### Finding the biaxial strain in the (001) plane that gives FeGe2 (I4/mcm) a chosen in-plane stress

The task here is to find the biaxial strain in the (001) plane that brings the in-plane stress of FeGe2 (I4/mcm) to −1.4 GPa, with a tolerance of 0.2 GPa. The answer comes from calculations with CHGNet 0.3.0 using the chgnet package. Calculations are available only at the following settings: -2, -1, +1 and +2 %.

Our starting point is −1 %, which gives −0.9 GPa. The value so far is too high. Since more stretching needs more tensile stress, the next setting should lie on the side this indicates, so we try −2 %. It gives −1.4 GPa. The result lies within the tolerance, so no further runs are needed.